The task was to find the biaxial strain in the (001) plane at which the minimum direct gap of KLiNb2O6 (C2) reached 3.61 eV, within 0.01 eV. This was answered with calculations using PBEsol in VASP 6.6.1. Only the settings 0, +0.8, +1.6 and +2.4 % were accessible to the calculations.

The search began with a run at 0 % and a result of 3.67 eV. The first result, obtained at the end of the available range, was too high. Only one direction was left to search, and +1.6 % was tried next. It gave 3.49 eV. The last two runs, joined by a straight line, pointed to about +0.53 %. The next run was therefore made at +0.8 %, the nearest available setting, and gave 3.61 eV. With this result inside the tolerance, the search was complete after three runs.